# Search over the pressure for a desired lattice parameter c of Mg3CdO4 (Cm)

The question here is at which pressure the lattice parameter c of Mg3CdO4 (Cm) reaches 10.800 Å, within 0.007 Å. We answer it with SevenNet-l3i5 calculations in SevenNet. The calculations are restricted to the following settings: 0, 2, 4 and 6 GPa.

A first calculation at 6 GPa gives a value of 10.759 Å. With the value too low, the choice of the next setting follows from the fact that pressure usually shortens the lattice parameters. Accordingly, 4 GPa is tried next, and it yields 10.803 Å. Since this matches the target of 10.800 Å within the tolerance, no further runs are needed. An interpolation between the calculated points places the exact value of 10.800 Å near 4.14 GPa.